**Selecting from films that contain germanium by ionisation energy**

Among 11 films that contain germanium, we look for one whose ionisation energy is 4.81 eV, allowing 0.09 eV. Each candidate's ionisation energy is calculated in turn using PBEsol in GPAW. Earlier calculations provide the mean nearest-neighbour distance for each of the candidates, which we collect in the table below.

```
candidate       crystal structure                               film  mean nearest-neighbour distance (Å)
MgGeAs2(110)                I-42d                              4.2 Å                               2.3982
GeSnTeSe(010)                  Cm                              8.4 Å                               2.6969
MgGeSb2(11-20)               P3m1                              4.4 Å                               2.5952
Ge3Te2S(010)                   Cm                              8.1 Å                               2.6058
SiGe5C2(11-20)               P3m1                              7.2 Å                               2.1104
CdGeP2(110)                 I-42d                              8.1 Å                               2.3552
SiGe2F(001)                     –   10 Å, H-capped, F at the surface                               2.0475
GeSnO4(010)                P2_1/c                              7.0 Å                               1.8956
HfGeO4(001)                  P2/c                              7.4 Å                               1.9162
ZnGeN2(11-20)                 R3m                              4.8 Å                               1.8366
Ge3Br(111)                      –  10 Å, H-capped, Br at the surface                               2.3861
```

Among films that contain germanium, a larger mean nearest-neighbour distance has mostly gone together with a lower ionisation energy in earlier results. This trend, which we apply only within films that contain germanium, guides our choice.

1. We start with MgGeSb2(11-20) and obtain an ionisation energy of 5.12 eV.
2. That is too high, so the next candidate should have a larger mean nearest-neighbour distance: GeSnTeSe(010), with 2.6969 Å, which gives 4.53 eV.
3. Taking the last two results as points on a straight line places the target at a mean nearest-neighbour distance near 2.6486 Å. With 2.6058 Å, Ge3Te2S(010) is the nearest remaining candidate. It gives 4.81 eV.

The search is thus finished after three runs, since this crystal is the one we set out to find.